### Worked example: searching crystals that contain chlorine for a target density

The task: among 9 crystals that contain chlorine, find one with a density of 3.62 g/cm³, give or take 0.06 g/cm³. Each candidate is calculated separately with r2SCAN, using GPAW. To guide the choice, we use the mean atomic mass, which is known for all candidates:

```json
[
  {"candidate": "BiCl2F", "structure": "P4/mmm", "mean atomic mass (u)": 75},
  {"candidate": "Rb2AgSbCl6", "structure": "Fm-3m", "mean atomic mass (u)": 61},
  {"candidate": "BaCl2", "structure": "fluorite", "mean atomic mass (u)": 69},
  {"candidate": "NaAgBrCl", "structure": "R3m", "mean atomic mass (u)": 62},
  {"candidate": "KNaMnCl6", "structure": "P312", "mean atomic mass (u)": 37},
  {"candidate": "InCl", "structure": "CsCl type", "mean atomic mass (u)": 75},
  {"candidate": "NaAgCl2", "structure": "P4/mmm", "mean atomic mass (u)": 50},
  {"candidate": "BaHfGe2Cl", "structure": "Cc", "mean atomic mass (u)": 99},
  {"candidate": "Na4Br3Cl", "structure": "Pm-3m", "mean atomic mass (u)": 46}
]
```

This trend holds for crystals that contain chlorine in earlier results: a higher mean atomic mass mostly comes with a higher density. It helps us decide which candidate to try.

1. The first candidate is InCl. Its density comes out as 4.57 g/cm³.
2. Since the result exceeds the target, the next candidate has a lower mean atomic mass. This is Rb2AgSbCl6 (61 u), which gives 3.40 g/cm³.
3. Drawing a straight line through the last two points, we expect the target near a mean atomic mass of 64 u. The closest candidate left is NaAgBrCl, at 62 u. Its result is 4.34 g/cm³.

At this point the exercise has a clear outcome. Following the rule, the wanted crystal should have a mean atomic mass from 61 u to 62 u, but no untried candidate lies in that interval. Of the crystals we did compute, Rb2AgSbCl6 came nearest, with 3.40 g/cm³. In all, the search took three runs.